Which of 10 crystals that contain strontium has a formation energy of -1.03 eV/atom, within 0.09 eV/atom, is examined here with r2SCAN in the unnamed code, the formation energy being calculated for one candidate at a time. The following table gives the mean atomic mass of every candidate, which is known in advance.

| candidate | structure | mean atomic mass (u) |
|---|---|---|
| Ba2Sr7 | P-3m1 | 98.67 |
| Sr2CuO3 | Immm | 47.80 |
| Ba2SrZr2SnO9 | Cmmm | 53.83 |
| BaSrTiPbO6 | Pmm2 | 57.60 |
| SrPdAs | P6_3/mmc | 89.65 |
| SrLaCuTeO6 | F-43m | 51.37 |
| BaSrMn2F12 | R-3m | 35.18 |
| SrSnS3 | P6_3mc | 60.50 |
| SrLi2Ta2S7 | I4/mmm | 57.32 |
| SrCuO2 | Cmcm | 45.79 |

Earlier results indicate that, within crystals that contain strontium, the formation energy mostly rises with the mean atomic mass: those with a higher mean atomic mass have a higher formation energy. The search was directed on this basis.

A value of -2.12 eV/atom is found for the first candidate, SrLaCuTeO6.

This result is too low, so a crystal with a higher mean atomic mass is taken next: BaSrTiPbO6, with a mean atomic mass of 57.60 u. It gives -2.64 eV/atom.

The value for BaSrTiPbO6 does not follow the rule of thumb and lies further from the target. Other factors besides the mean atomic mass must therefore play a role, and the search goes on. To raise the result, a crystal with a higher mean atomic mass is selected: SrPdAs (89.65 u). Its calculation yields -1.09 eV/atom.

The target of -1.03 eV/atom is reached within the tolerance, and the search was completed after three runs with this crystal.